The task is to find, among 10 crystals that contain silver, a crystal whose maximum zone-centre phonon frequency without LO shift is 155.33 cm⁻¹, allowing a deviation of 10.00 cm⁻¹. We calculate the candidates one after another with PET-MAD-S 1.6 in UPET.

The following table lists the known mean atomic mass of each crystal.

\begin{tabular}{lrr}
\hline
candidate & structure & mean atomic mass (u) \\
\hline
GaAgAu2 & F-43m & 142.88 \\
InAg9SnBi & P3m1 & 117.78 \\
BaAg4SbP & R3m & 103.08 \\
HfBeAg2S4 & I-42m & 66.44 \\
LiAgCl3 & R3c & 44.23 \\
In2Ag2SeS3 & C2 & 77.57 \\
GaAg6Sn & Pmm2 & 104.46 \\
Al3Cu3Ag & R3m & 54.21 \\
Al3Ag & Cu3Au type & 47.20 \\
Li4AgF5 & R-3m & 23.06 \\
\hline
\end{tabular}

It helps to know a trend seen in earlier results for crystals that contain silver: a higher mean atomic mass usually comes with a lower maximum zone-centre phonon frequency without LO shift. We rely on this trend when picking candidates. A first calculation is made for In2Ag2SeS3. The result is 307.71 cm⁻¹. Since the value is too high, the next candidate should have a higher mean atomic mass. We take InAg9SnBi (117.78 u) and find 136.17 cm⁻¹. If we draw a straight line through the last two results, we expect the target near a mean atomic mass of 113.29 u. The closest remaining crystal is GaAg6Sn (104.46 u), which yields 158.03 cm⁻¹. This completes the search: GaAg6Sn reaches 158.03 cm⁻¹, which meets the target. It took three runs in all.